To find the pressure for which the minimum direct gap of La2ScAl3O9 (Cmmm) equals 2.545 eV within 0.010 eV, we run a series of PBEsol calculations in SIESTA. The geometries were taken from an earlier relaxation carried out with PBE. The choice is restricted to the settings 0, 2, 4 and 8 GPa, since runs are possible at these values only.

The first run, at 0 GPa, gives 2.457 eV.

Next came 4 GPa, which gave 2.519 eV. It was chosen because the first run, made at the outermost setting, had produced a value that was too low, leaving only the settings on one side.

We are heading in the right direction but are not there yet. A run at 8 GPa, further along, gives 2.576 eV.

This search finds no suitable setting. The closest result is 2.519 eV, from 4 GPa, and it belongs to the neighbouring pair 4 GPa and 8 GPa, whose results lie on either side of the target of 2.545 eV without either being within the tolerance. A straight line between them reaches the target at roughly 5.8 GPa.